Which of 11 crystals with the zinc-blende structure has a longitudinal speed of sound of 7.474 km/s, within 0.300 km/s? Candidates were calculated one after another with AM05 in VASP 6.6.1. As a starting point, the following table gives the mean nearest-neighbour distance of each candidate from earlier calculations.

```
candidate  mean nearest-neighbour distance (Å)
GeSn                                      2.66
GaSb                                      2.65
HgSe                                      2.67
GaN                                       1.95
AlN                                       1.90
HgTe                                      2.83
SnC                                       2.18
CdS                                       2.54
CdSe                                      2.65
SiC                                       1.89
BAs                                       2.07
```

Earlier results for crystals with the zinc-blende structure show that those with a larger mean nearest-neighbour distance mostly have a lower longitudinal speed of sound, and this trend guided the choice of candidates.

1. We began with HgTe, whose longitudinal speed of sound comes out as 2.736 km/s.
2. Being too low, the value calls for a smaller mean nearest-neighbour distance. For SnC, with 2.18 Å, the result is 6.106 km/s.
3. Assuming a linear relation between the last two points, the target corresponds to a mean nearest-neighbour distance of roughly 1.92 Å. Among the candidates left, AlN is closest at 1.90 Å, and it yields 10.535 km/s.
4. Following the linear estimate of about 2.09 Å for the mean nearest-neighbour distance, the next candidate was BAs (2.07 Å), which yields 7.719 km/s.

Since its value matches the target of 7.474 km/s within the tolerance, this crystal is the one that was looked for.